Matching a wanted minimum direct gap within crystals of three elements

The aim is to find, among 10 crystals of three elements, one whose minimum direct gap comes to 2.427 eV, within 0.100 eV. I ran MGGAC in VASP for one candidate at a time. The geometries were relaxed with PBEsol in a separate step before I ran these calculations. The table below gives the known mean atomic mass of every candidate.

```
candidate,structure,mean atomic mass (u)
AlInSe2,C2/c,74.9
InBN2,P3m1,38.4
SrTiO3,Amm2,36.7
PbTiO3,Amm2,60.6
BaTiS4,C2/c,52.2
GaBN2,P3m1,27.1
CaTiO3,Amm2,27.2
CuInS2,I-42d,60.6
BaTiO3,Amm2,46.6
AlBN2,P3m1,16.5
```

The choice of candidates follows earlier results for crystals of three elements: there, those whose mean atomic mass is higher mostly have a minimum direct gap that is smaller. The first candidate was CuInS2. Its minimum direct gap came out as 0.669 eV. Too low. I picked InBN2 next, with a lower mean atomic mass of 38.4 u, and obtained 1.218 eV. The result was below the target, so the next run was GaBN2, with its lower mean atomic mass of 27.1 u. It gave 4.079 eV. The last two results place the target at a mean atomic mass of about 33.6 u on a straight line. Nearest among the remaining crystals is SrTiO3 (36.7 u), which gave 3.051 eV. The search ended with no crystal found. From the rule I followed and the values collected so far, I expected the mean atomic mass of the wanted crystal to fall between 36.7 u and 38.4 u. No candidate left untried has a mean atomic mass in that interval. Of the crystals I did compute, SrTiO3 came closest, with 3.051 eV.